# The maximum zone-centre phonon frequency without LO shift of crystals of three elements and the choice of a candidate

Which of 12 crystals of three elements has a maximum zone-centre phonon frequency without LO shift of 618.0 cm⁻¹, within 20.0 cm⁻¹? The maximum zone-centre phonon frequency without LO shift is calculated with PET-OMat-S in UPET 0.3.1 for one candidate at a time.

Earlier calculations give the bulk modulus of each candidate, as listed below.

\begin{tabular}{lrr}
\hline
candidate & structure & bulk modulus (GPa) \\
\hline
Co2NiRu3 & P-3m1 & 232.95 \\
Ru4Ge3C & R3 & 170.58 \\
HfMn6Ga6 & P6/mmm & 108.89 \\
VW2N3 & Pmn2\_1 & 355.51 \\
Co3Pd2Pt2 & I4/mmm & 191.90 \\
MgNi4S6 & R-3 & 104.74 \\
W2MoC3 & P-6m2 & 366.04 \\
MnCr2Fe & P4/mmm & 158.53 \\
Ta2NbC3 & Immm & 306.66 \\
YMn2Sb2 & P-3m1 & 48.64 \\
W3Si4Ge2 & Cm & 198.09 \\
TiVSi2 & Pmmm & 146.57 \\
\hline
\end{tabular}

Among crystals of three elements, a higher bulk modulus has mostly gone together with a higher maximum zone-centre phonon frequency without LO shift in earlier results, and the choice of candidates follows this trend. First, TiVSi2 is calculated. Its maximum zone-centre phonon frequency without LO shift comes out as 424.1 cm⁻¹. This is too low, so a crystal with a higher bulk modulus comes next: Co2NiRu3, with a bulk modulus of 232.95 GPa. It gives 253.8 cm⁻¹. The result for Co2NiRu3 moved away from the target, against the rule of thumb, so the bulk modulus is not all that counts. The search goes on. To raise the value, a crystal with a higher bulk modulus is needed. W2MoC3, with 366.04 GPa, gives 722.9 cm⁻¹. A straight line through the last two results puts the target at a bulk modulus of about 336.28 GPa. Among the crystals left, VW2N3 comes nearest, with 355.51 GPa, and it gives 688.7 cm⁻¹. This is too high, so a crystal with a lower bulk modulus comes next: Ta2NbC3, with a bulk modulus of 306.66 GPa. It gives 608.8 cm⁻¹. The result agrees with 618.0 cm⁻¹ within the tolerance, which identifies this crystal as the one sought.